The aim is to find the shear strain between [010] and [100] at which the mean nearest-neighbour distance of Cu3Sn (Pmmn) reaches 2.591 Å, to within 0.001 Å. This is determined from calculations with PBEsol in the unnamed plane-wave code. Runs can be carried out at 0, +1.5, +3 and +4.5 %, and nowhere in between.

The first run, at +3 %, gives 2.588 Å.

This lies below the target. To establish the direction, a second run is carried out at 0 %, which gives 2.595 Å.

A linear estimate from the last two runs puts the target at roughly +1.7 %. The closest setting available is +1.5 %, and it gives 2.591 Å.

That is close enough to the target of 2.591 Å, and the search stops after three runs.